Which of these 15 crystals of three elements reaches a density of 7.929 g/cm³, to within 0.200 g/cm³? Candidates were calculated one by one, PBE in the unnamed code. Known beforehand for each candidate is its mean atomic mass:

<table>
<tr><th>candidate</th><th>structure</th><th>mean atomic mass (u)</th></tr>
<tr><td>IrWO5</td><td>Amm2</td><td>65.2</td></tr>
<tr><td>MgIn2Sn</td><td>Cmmm</td><td>93.2</td></tr>
<tr><td>Al5BP6</td><td>P31m</td><td>27.6</td></tr>
<tr><td>Hf2Nb4C3</td><td>C2/m</td><td>85.0</td></tr>
<tr><td>TiTaMo2</td><td>C2/m</td><td>105.2</td></tr>
<tr><td>Lu2SeS</td><td>P4/mmm</td><td>115.2</td></tr>
<tr><td>CdSn3Te4</td><td>Pm-3m</td><td>122.4</td></tr>
<tr><td>Sn5SbAs6</td><td>Cm</td><td>97.1</td></tr>
<tr><td>TaInO4</td><td>Cmmm</td><td>60.0</td></tr>
<tr><td>Y3GaO6</td><td>R3</td><td>43.2</td></tr>
<tr><td>Pt2SiGe</td><td>Pmma</td><td>122.7</td></tr>
<tr><td>ZnGeO3</td><td>C2/m</td><td>37.2</td></tr>
<tr><td>Li2PdO2</td><td>C2/c</td><td>30.5</td></tr>
<tr><td>NbTeO</td><td>Cmmm</td><td>78.8</td></tr>
<tr><td>SiPb3Se</td><td>P3m1</td><td>145.7</td></tr>
</table>

The choice is guided by earlier results for crystals of three elements, where a higher mean atomic mass mostly came with a higher density. Pt2SiGe first: 13.028 g/cm³. Above target, so the next candidate has a lower mean atomic mass: Y3GaO6 at 43.2 u. It gives 5.351 g/cm³. A linear estimate through the last two runs gives about 69.9 u in mean atomic mass. The closest candidate not yet run is IrWO5, at 65.2 u. It gives 8.133 g/cm³. From a straight-line estimate the target should lie at a mean atomic mass of about 63.6 u. Next is TaInO4 (60.0 u), giving 7.801 g/cm³. This crystal meets the target within the tolerance. Total: four runs.